For Si3GeSn2 (Imm2), the strain along [001] under uniaxial stress was sought at which the transverse strain equalled 0.5 % to within 0.1 %. The runs used PBEsol in VASP. Only the settings -1.6, -0.8, +0.8 and +1.6 % were available for the runs.

Starting at -0.8 %, the calculated value was 0.2 %. At this point the result was too low. It is known that a crystal that is stretched in one direction usually shrinks across it. The search therefore moved to -1.6 %, which gave 0.5 %. This was within the tolerance of the target, and the search ended after two runs.